## Finding the biaxial strain in the (0001) plane that gives W5MoN6 (P-6m2) a chosen volume per atom

We look for the biaxial strain in the (0001) plane at which the volume per atom of W5MoN6 (P-6m2) reaches 10.39 Å³ within 0.01 Å³, and answer this with PET-OMat-S calculations in UPET. Calculations are possible at 0, +0.5, +1 and +1.5 % and at no intermediate or further settings.

At 0 %, the first run yields 10.34 Å³. The value so far is too low. Since stretching a crystal usually gives it more volume, the next run moves to +1 %, which gives 10.44 Å³. A straight line through the two latest results crosses the target near +0.50 %. We therefore calculate at +0.5 %, the nearest setting, and get 10.39 Å³. The result meets the target within the tolerance, and the search stops after three runs.